Among 12 crystals that contain aluminium, which one has an elastic constant C13 of 62 GPa, to within 4 GPa? Candidates are calculated one after the other with PET-OMAD-S in UPET 0.3.1. The following table gives the formation energy of each candidate, taken from previous calculations.

| candidate | formation energy (eV/atom) |
|---|---|
| AlGa2InP4 (P-42m) | −0.377 |
| AlGa5Bi6 (P3m1) | 0.071 |
| GaAlAs2 (P3m1) | −0.365 |
| Al2In3Sb3As2 (R3m) | −0.122 |
| Y3Mg2Al (P-3m1) | −0.221 |
| ZrAlWC (P-6m2) | −0.407 |
| Al6AsPN4 (P3m1) | −0.868 |
| AlAgSe2 (I-42d) | −0.568 |
| AlRh (NiAs type) | −0.763 |
| YSc2Al2N5 (R3m) | −1.633 |
| Sc2AlIn2N5 (R3m) | −0.979 |
| Al2In2SbAs3 (R3m) | −0.216 |

The selection of candidates is guided by earlier results for crystals that contain aluminium, in which a higher formation energy mostly goes with a lower elastic constant C13.

Starting with GaAlAs2, the result obtained is 32 GPa. As the result is too low, a candidate with a lower formation energy is taken next. For AlRh (−0.763 eV/atom), the calculation gives 156 GPa. The straight line through the two latest results reaches the target at a formation energy near −0.461 eV/atom. ZrAlWC, whose formation energy of −0.407 eV/atom is the closest among those left, gives 112 GPa. As the result is too high, a candidate with a higher formation energy is taken next. For AlGa2InP4 (−0.377 eV/atom), the calculation gives 59 GPa. This crystal meets the criterion, and no further candidates need to be examined.